## Selecting from crystals that contain germanium a crystal of given band gap

We seek, among 12 crystals that contain germanium, a crystal with a band gap of 2.4 eV to within 0.2 eV. Each candidate is calculated in turn with HSEsol, using VASP 6.6.1. The geometries on which these values rest were obtained earlier by relaxation with PBEsol. The table below lists the mean atomic mass, already known, for each of the candidates.

| candidate | mean atomic mass (u) |
|---|---|
| MgTi2GeO6 (R3) | 28.87 |
| ZrTiGe2O8 (I-4) | 34.36 |
| GeTe (NiAs type) | 100.11 |
| SiGeSn2Te8 (P-42m) | 113.24 |
| GeAs2Te2S2 (Cm) | 77.40 |
| Ge2SnN4 (P2_1/m) | 45.71 |
| GeSb2S4 (I-4m2) | 63.48 |
| Ti3GeO8 (Cm) | 28.69 |
| ScTaSiGeO8 (I-4m2) | 37.88 |
| TiGeO4 (P6_3mc) | 30.75 |
| Mg2SiGeO6 (Cc) | 24.53 |
| ZrHfGe2O8 (P-4m2) | 45.25 |

Earlier results for crystals that contain germanium show that those with a higher mean atomic mass mostly have a smaller band gap. This guides the choice among the candidates.

Taking ZrTiGe2O8 as the first candidate, we obtain a band gap of 4.3 eV.

Since the result exceeds the target, we turn to a higher mean atomic mass and take GeSb2S4, with 63.48 u, which gives 0.0 eV.

Taking the last two results as lying on a straight line, one expects the target near a mean atomic mass of 47.23 u. We therefore calculate Ge2SnN4, whose mean atomic mass of 45.71 u is the closest left, and obtain 2.5 eV.

This time the target is met: Ge2SnN4 gives 2.5 eV, found after three runs.